Control of band gap in MgZn2CdO4 (P3m1) by biaxial strain in the (11-20) plane

This section searches for the biaxial strain in the (11-20) plane that gives MgZn2CdO4 (P3m1) a band gap of 2.777 eV, with a tolerance of 0.006 eV. All runs use PBE0@PBE, as implemented in GPAW. The crystal structures were relaxed beforehand with PBE. Calculations are available only at 0, +0.75, +1.5 and +2.25 %.

A first calculation at +1.5 % gives 2.699 eV. The value is below the target. Since a single run gives no direction, a second run follows at 0 %, with 2.775 eV. With this result inside the tolerance, the search is complete after two runs.